Searching crystals of space group P-6m2 that contain iodine for a wanted maximum zone-centre phonon frequency without LO shift

Which of 9 crystals of space group P-6m2 that contain iodine has a maximum zone-centre phonon frequency without LO shift of 182.87 cm⁻¹, within 5.00 cm⁻¹? To find out, we calculate the maximum zone-centre phonon frequency without LO shift with PET-OMAD-S in UPET 0.3.1, one candidate at a time.

For each candidate, the mean nearest-neighbour distance is known from previous calculations. These values are collected here.

```
candidate  mean nearest-neighbour distance (Å)
RbSr2AsI2                               3.3107
KSr2AsI2                                3.2767
K10IN3                                  2.8779
Zn2SbI                                  2.8229
Zn2AsI                                  2.6944
Sn2SbI                                  3.1374
Ti2IN                                   2.3667
CsSr2AsI2                               3.3357
Zn2PI                                   2.6169
```

Our choice was guided by earlier results for crystals of space group P-6m2 that contain iodine, which show that those with a larger mean nearest-neighbour distance mostly have a lower maximum zone-centre phonon frequency without LO shift.

1. The first candidate is Ti2IN, and its maximum zone-centre phonon frequency without LO shift comes out as 413.61 cm⁻¹.
2. The result is above the target. Following the rule of thumb, we turn to a larger mean nearest-neighbour distance and try CsSr2AsI2 (3.3357 Å), which gives 175.61 cm⁻¹.
3. From a linear estimate based on the last two results, a mean nearest-neighbour distance of about 3.3061 Å should reach the target. The best match left is RbSr2AsI2, at 3.3107 Å, which gives 180.50 cm⁻¹.

This crystal is therefore the one we set out to find, with 182.87 cm⁻¹ as the target, and no further candidates needed checking.